# Finding the thickness of a film with (001) faces that gives NaBF4 (Cmcm) a chosen band gap

This search looks for the thickness of a film with (001) faces that gives NaBF4 (Cmcm) a band gap of 10.050 eV, to within 0.010 eV. Each run is an HSE06@PBE calculation in GPAW 26.7.0. The crystal structures had been relaxed with r2SCAN before these calculations. The possible settings are 3.4, 6.9, 10.3 and 13.7 Å. Values between them were not calculated.

The search starts at 6.9 Å. This gives 9.973 eV.
The value is below the target. The direction is not yet known, so a second run follows at 10.3 Å. The result is 10.046 eV.
The value is within the tolerance of the target, so the search stopped.